# Search over strain along [111] under uniaxial stress for a set density in Ni3Ge (Cu3Au type)

This brief seeks the strain along [111] under uniaxial stress that brings the density of Ni3Ge (Cu3Au type) to 9.383 g/cm³ within 0.006 g/cm³, using PBEsol in VASP. The choice of setting is confined to 0, +0.8, +1.6 and +2.4 %.

Starting at 0 % gives 9.422 g/cm³. So far the value is too high. It is known that stretching a crystal usually lowers its density. Accordingly, +0.8 % is tried next and gives 9.386 g/cm³. The search ends at +0.8 %: 9.386 g/cm³, within tolerance, after two runs.